## Dependence of the density of Sc6GaN7 (Immm) on biaxial strain in the (001) plane

This section determines the biaxial strain in the (001) plane at which the density of Sc6GaN7 (Immm) reaches 4.682 g/cm³, within 0.007 g/cm³, using PBEsol calculations in VASP 6.6.1. Calculations are available only at the settings -1, -0.5, 0, +0.5 and +1 %.

A first calculation at 0 % yields 4.730 g/cm³. The value obtained so far is too high. Since stretching a crystal usually lowers its density, the next run uses +1 %, which gives 4.659 g/cm³. Following a straight line through the two latest results leads to about +0.68 %. The nearest setting, +0.5 %, produces 4.694 g/cm³. The search ends without a setting that satisfies the tolerance. The results for +0.5 % and +1 %, adjacent among the available settings, bracket the target of 4.682 g/cm³ without falling within the tolerance of it. The closest result is 4.694 g/cm³, obtained with +0.5 %. A straight line between the two results meets the target near +0.67 %.